**Screening crystals of space group P-4m2 by maximum zone-centre phonon frequency without LO shift**

I searched 13 crystals of space group P-4m2 for a maximum zone-centre phonon frequency without LO shift of 289.3 cm⁻¹, allowing 20.0 cm⁻¹. The calculations were made with MACE-MPA-0 in MACE, one candidate after another. The mean atomic mass is already known for every candidate and is listed below:

\begin{tabular}{lr}
\hline
candidate & mean atomic mass (u) \\
\hline
NbAsO4 & 39 \\
HfMo2SnO8 & 51 \\
Zn2SeS & 60 \\
AlInSbAs & 85 \\
AlInSbN & 69 \\
TiSi3C4 & 23 \\
Fe4Ni7Pt5 & 101 \\
ZrHf2NbO8 & 56 \\
YTaS4 & 66 \\
SrNi2Sb2 & 90 \\
InCuH2O2 & 35 \\
TiIr2Mo5 & 114 \\
NiPd2MoGe2 & 85 \\
\hline
\end{tabular}

To choose the next candidate, I relied on earlier results for crystals of space group P-4m2: those with a higher mean atomic mass mostly show a lower maximum zone-centre phonon frequency without LO shift.

1. I began with TiIr2Mo5, whose maximum zone-centre phonon frequency without LO shift came out as 225.9 cm⁻¹.
2. That is too low, so I took a crystal with a lower mean atomic mass next: Fe4Ni7Pt5, with a mean atomic mass of 101 u. It gave 242.7 cm⁻¹.
3. From a linear estimate through the last two results, a mean atomic mass of about 65 u would be needed. The nearest candidate left was YTaS4, at 66 u, giving 313.9 cm⁻¹.
4. The result being too high, the next candidate was AlInSbN, which has a higher mean atomic mass (69 u). It gave 495.2 cm⁻¹.
5. Contrary to the rule of thumb, AlInSbN moved the result away from the target. The mean atomic mass clearly does not decide the matter alone, and the search went on. As the value was too high, I moved to AlInSbAs, whose mean atomic mass of 85 u is higher. It gave 302.0 cm⁻¹.

This is the crystal sought. The search took five runs in total.